Finding a crystal with a given minimum direct gap among crystals that contain indium

We have 10 crystals that contain indium. We want one with a minimum direct gap of 2.11 eV, give or take 0.05 eV. Each candidate is calculated separately with PBE in VASP.

We start from what earlier calculations give us. That is the volume per atom of every candidate, listed below.

```
candidate,structure,volume per atom (Å³)
InCu7O4,C2/m,14.8
GaInO3,R3c,11.5
Ga3In2N5,C2,13.3
In2HgSe4,I-4,30.5
Al5InN6,R32,10.9
Y2ScInN4,I-4m2,13.6
Be2InN2Cl,P-6m2,11.4
Sr2InAgO4,P4/mmm,18.2
AlIn5N6,P31m,15.0
Al2GaInO6,P-6m2,11.2
```

For crystals that contain indium, a larger volume per atom mostly goes with a smaller minimum direct gap. That is what earlier results show. So it guides which candidate we pick.

Take Y2ScInN4 first. It gives 0.83 eV.

We fell short. So we pick Al5InN6, which has a smaller volume per atom of 10.9 Å³. The result is 2.14 eV.

This meets 2.11 eV within the tolerance. So the search has found its crystal.